Selection of crystals that contain yttrium by band gap

Among 10 crystals that contain yttrium, a crystal with a band gap of 2.481 eV within 0.200 eV is sought. The band gap is obtained for one candidate after another from revPBE calculations in GPAW. The crystal structures used here had previously been relaxed with r2SCAN. The table below lists the known mean atomic mass for each candidate.

| candidate | mean atomic mass (u) |
|---|---|
| Ba2YTaO6 (Fm-3m) | 64.05 |
| Y2AsTe2S (P-3m1) | 90.00 |
| Y3BiSe2O4 (Amm2) | 69.76 |
| Cs2YAgBr6 (Fm-3m) | 94.20 |
| Y2SbTe2S (P-3m1) | 97.81 |
| Y2NbTe2S (P-3m1) | 93.00 |
| Cs2NaYCl6 (Fm-3m) | 59.04 |
| YHf2TaO8 (I-4) | 62.90 |
| Y3Sc4N7 (Cm) | 38.90 |
| Y2PTe2S (P-3m1) | 82.67 |

The selection relies on a trend seen in earlier results for crystals that contain yttrium: those with a higher mean atomic mass mostly have a smaller band gap. The initial candidate is Y2SbTe2S, which gives 0.000 eV. With the result too low, a candidate with a lower mean atomic mass is selected, namely Y3BiSe2O4 at 69.76 u. It yields 1.794 eV. A linear estimate from the last two results places the target near a mean atomic mass of 59.02 u. The closest remaining candidate is Cs2NaYCl6, at 59.04 u. Its result is 5.180 eV. Drawing a straight line through the two most recent results gives a mean atomic mass of roughly 67.58 u. Among those left, Ba2YTaO6 (64.05 u) is nearest and yields 3.503 eV. The results to date indicate that the sought crystal would have its mean atomic mass in the range 64.05 u to 69.76 u. This follows from the rule that directed the search. Of the candidates still untried, none falls within this range. The best result obtained was 1.794 eV, for Y3BiSe2O4.